Calculations with PBEsol in the unnamed plane-wave code were run to find the uniaxial strain along z that brings the energy above the undeformed crystal of ZnGeAs2 (chalcopyrite) to 4.0 meV/atom, within 0.3 meV/atom. Calculations can only be run at -3, -2.25, -1.5 and -0.75 %.

The first run, at -0.75 %, gives 0.4 meV/atom. So far the value is too low. Since the energy rises as the crystal is deformed further, the next setting lies on the side that corrects this, and -1.5 % gives 1.7 meV/atom. Right direction, not far enough. Going further, to -3 %, gives 6.7 meV/atom. Since the results at -3 % and -1.5 % bracket the target, -2.25 % is tried next and gives 3.8 meV/atom. That is close enough to 4.0 meV/atom, so the search stops after four runs.